The question addressed here is at which pressure the lattice parameter c of MgCu3S4 (P4mm) equals 3.34 Å to within 0.03 Å. Calculations with PBE in VASP are used to answer it. The available runs are restricted to the settings 0, 4, 8, 12 and 16 GPa.

The first run, at 4 GPa, gives 3.49 Å. The last value was too high. Because pressure usually shortens the lattice parameters, the search continued at 8 GPa, where the value is 3.33 Å. The run at 8 GPa gives 3.33 Å and thus meets the target of 3.34 Å, after two runs. Interpolation between the runs places exactly 3.34 Å at about 7.75 GPa.